At which strain along [010] under uniaxial stress does the uniaxial stress of Cd4TeSe2S (Pmm2) reach 0.703 GPa, within 0.090 GPa? We answer this with PBEsol calculations in VASP. The settings available for the runs are -2, -1, +1 and +2 %, and no others.

First setting: −2 %. Result: −0.907 GPa.

So far the result is too low. We know that more stretching needs more tensile stress, so the next run uses −1 %. It gives −0.450 GPa.

The step helped but was too small. A run further along, at +2 %, gives 0.861 GPa.

With −1 % and +2 % on either side of the target, we try +1 % in between and get 0.436 GPa.

Neither +1 % nor +2 % gives a result within the tolerance, although the target of 0.703 GPa lies between them and they are neighbours. The better of the two is +2 % with 0.861 GPa. A straight line through both results crosses the target near +1.6 %.